## Protocol: the strain along [001] under uniaxial stress needed for a target volume per atom of AlAs (zinc blende)

I want to find the strain along [001] under uniaxial stress at which AlAs (zinc blende) has a volume per atom of 22.812 Å³, within 0.008 Å³. For this, I run PBE+D3(BJ) calculations in CP2K 2026.2. I can run the calculations only at the following settings: -1, -0.5, 0, +0.5 and +1 %.

I begin with a run at −0.5 % and obtain 22.778 Å³. The last run left the value too low. Given that stretching a crystal usually gives it more volume, the next setting should be 0 %. With it I get 22.816 Å³. This is close enough to 22.812 Å³, so no further run is needed.